Search among crystals of space group P4mm that contain tin for a target minimum direct gap

Which of 9 crystals of space group P4mm that contain tin has a minimum direct gap of 0.40 eV, within 0.10 eV? The search answers this by calculating one candidate at a time with r2SCAN in VASP 6.6.1. Before these calculations, all structures were relaxed with PBEsol.

The table below lists the known mean atomic mass of each candidate.

| candidate | mean atomic mass (u) |
|---|---|
| GeSnTeSe | 99.5 |
| SnPbO3 | 74.8 |
| Ti2SnPb3O9 | 65.3 |
| Sr2SnPbO6 | 59.7 |
| HfSnPb2O6 | 80.8 |
| ZrSnPb2O6 | 72.0 |
| CaSn2PbO6 | 58.1 |
| Ba2TiSnO6 | 53.7 |
| Cs2Sn2Br3Cl3 | 84.9 |

The choice of candidates is guided by earlier results. For crystals of space group P4mm that contain tin, those with a higher mean atomic mass mostly have a smaller minimum direct gap.

The first candidate is Ba2TiSnO6. Its minimum direct gap comes out as 3.55 eV. The result is too high. So the search turns to a higher mean atomic mass. The choice is Cs2Sn2Br3Cl3, at 84.9 u. Its result is 0.93 eV. This result is too high. A crystal with a higher mean atomic mass is therefore next. This is GeSnTeSe, with a mean atomic mass of 99.5 u. It gives 0.23 eV. This search found no crystal that meets the target of 0.40 eV. After three runs, the expected mean atomic mass lies between 84.9 u and 99.5 u. None of the candidates not yet tried has a value there. The closest result came from GeSnTeSe, at 0.23 eV.